Aim: find the share of Sb replaced by Bi at which Cs3Sb (Fm-3m) has a density of 4.67 g/cm³, within 0.02 g/cm³, using PBE in VASP. We can run at 0, 25, 50, 75 and 100 % only.

Starting at 75 % gives 4.57 g/cm³.

That is too low, and one run does not show which way to go, so a second run follows at 50 %: 4.46 g/cm³.

A straight line through the two latest runs hits the target at about 98 %. At 100 %, the nearest available setting, the result is 4.68 g/cm³.

This is within tolerance of the target, so the search ends.

In order of execution, the runs described above were:

```
share replaced (%)  density (g/cm³)
75                             4.57
50                             4.46
100                            4.68
```